# Finding the pressure that gives GeSn3O4 (C2/m) a chosen lattice parameter a

Calculations with rev-vdW-DF2 in CP2K are used to find the pressure at which GeSn3O4 (C2/m) has a lattice parameter a of 24.57 Å. A deviation of up to 0.09 Å is accepted. The search is limited to the settings 0, 1.5, 3, 4.5 and 6 GPa, since runs are possible there and nowhere else.

At 1.5 GPa, the first value is 23.76 Å. So far the result is too low. It is known that pressure usually shortens the lattice parameters. This points to 0 GPa as the next setting, which gives 24.51 Å. This is within the tolerance. The search is complete.